We have 15 crystals of space group R3 that contain tin and want one with a minimum direct gap of 1.668 eV, allowing 0.100 eV. Calculations with r2SCAN in VASP 6.6.1 are made for one candidate at a time.

We start from values of formation energy that were already calculated for every candidate:

```
candidate   formation energy (eV/atom)
Si13Sn                           0.035
SnSbPS6                         −0.136
LiTiSnBiO6                      −2.201
MgZnSn2O6                       −2.065
SnAsPS6                         −0.073
Li2SnTeO6                       −1.794
MgCdSn2O6                       −2.000
SnBiPS6                         −0.190
HfZn2SnO6                       −2.365
Li2WSnO6                        −2.240
Zr3Sn3N8                        −0.711
Mg2SiSnO6                       −2.643
InSnPS6                         −0.298
Cd2SiSnO6                       −1.921
CsKSnH6O6                       −1.438
```

For crystals of space group R3 that contain tin, earlier results suggest that formation energy and minimum direct gap mostly move in opposite directions. A candidate with a higher formation energy is therefore likely to have a smaller minimum direct gap, and we choose accordingly.

The search opens with Li2SnTeO6. Its minimum direct gap is 2.802 eV. This is too high, so we turn to a crystal with a higher formation energy: InSnPS6, whose formation energy is −0.298 eV/atom. It gives 1.152 eV. By a straight-line estimate, we want a formation energy of about −0.766 eV/atom. The remaining candidate closest to this is Zr3Sn3N8, at −0.711 eV/atom, and it gives 1.589 eV. This value is within the tolerance, so this crystal is the one we wanted.